The ionisation energy should be 5.17 eV, within 0.10 eV. Candidates: 11 films with (100) faces, calculated in turn with PBE+D3(BJ) in GPAW. All geometries come from a prior relaxation with PBEsol. The candidates and their band gaps, as found in earlier calculations, are as follows.

| candidate | crystal structure | film | band gap (eV) |
|---|---|---|---|
| Mg3H2Cl4(100) | – | 7 Å, Cl at the surface | 4.5 |
| GeO2(100) | rutile | 11.1 Å | 1.9 |
| AlGa2Sb3(100) | Imm2 | 8.7 Å | 0.6 |
| SnO2(100) | rutile | 9.5 Å | 1.5 |
| Ga2O3(100) | C2/m | 11.9 Å | 2.2 |
| MgSiO3(100) | C2/m | 20.7 Å | 3.4 |
| Zn3Se2S(100) | Cmc2_1 | 17.6 Å | 2.0 |
| Mg4ZnO5(100) | – | 13 Å, Mg at the surface | 0.2 |
| GaIn2P3(100) | I-4m2 | 6.1 Å | 0.4 |
| MgPbO2(100) | P4/nmm | 8.0 Å | 1.8 |
| Cu2GeSe3(100) | Imm2 | 4.0 Å | 0.5 |

Earlier results for films with (100) faces show that those with a larger band gap mostly have a higher ionisation energy. This guides the choice of the next candidate. Starting with MgSiO3(100): 6.53 eV. Too high. Ga2O3(100), whose band gap is 2.2 eV, is smaller in band gap and gives 7.16 eV. Ga2O3(100) went the wrong way despite its band gap, so the band gap alone does not decide. Continuing. To bring the value down, GaIn2P3(100) is chosen for its smaller band gap (0.4 eV). Result: 5.16 eV. This crystal matches the target within the tolerance, which ends the search after three runs.